Search over the biaxial strain in the (111) plane for a specified maximum zone-centre phonon frequency without LO shift in KTaO3 (cubic perovskite)

At what biaxial strain in the (111) plane does the maximum zone-centre phonon frequency without LO shift of KTaO3 (cubic perovskite) reach 499 cm⁻¹, to within 1 cm⁻¹? This is answered with a series of PBE calculations in CP2K 2026.2. The workflow supports runs at the following settings only: 0, +0.8, +1.6 and +2.4 %.

A first calculation at 0 % returns 506 cm⁻¹.

The first run used a setting at the end of the available range, and its result was too high. Only settings on one side therefore remain, and the next to try is +0.8 %, which gives 499 cm⁻¹. The result is close enough to 499 cm⁻¹, and the search stops here after two runs.